How we picked a crystal by its volume per atom from crystals that contain platinum

Among 10 crystals that contain platinum, we looked for a crystal whose volume per atom came to 13.6 Å³, to within 0.4 Å³, running PBEsol in the unnamed plane-wave code for one candidate at a time.

What we knew going in was the mean atomic mass of each candidate, shown below.

| candidate | structure | mean atomic mass (u) |
|---|---|---|
| NiPtSi2 | Pmc2_1 | 77.5 |
| LuPt2Si2 | I4/mmm | 124.3 |
| La2AuPt3Si2Sn2 | C2 | 135.4 |
| PtSnTe4 | C2/m | 137.4 |
| Co2PtIrSi4 | Pm | 77.2 |
| Pt3Rh | Cu3Au type | 172.0 |
| Y2Pt2GeSn | P-4m2 | 126.6 |
| Ti4Pt4Si3Ge | P-43m | 94.1 |
| Al4CuPt | I422 | 61.1 |
| Ni3PtSi8 | Cmmm | 49.7 |

We relied on a trend from earlier results for crystals that contain platinum: a higher mean atomic mass mostly came with a larger volume per atom. We picked La2AuPt3Si2Sn2 to start with, and it came out at 20.9 Å³. The value was too high. Next came Co2PtIrSi4, a crystal with a lower mean atomic mass (77.2 u), and it gave 13.0 Å³. Going by a straight line through the two latest results, we wanted a mean atomic mass near 81.6 u. That pointed to NiPtSi2, with 77.5 u, which gave 13.3 Å³. This was the crystal we wanted, so we stopped there.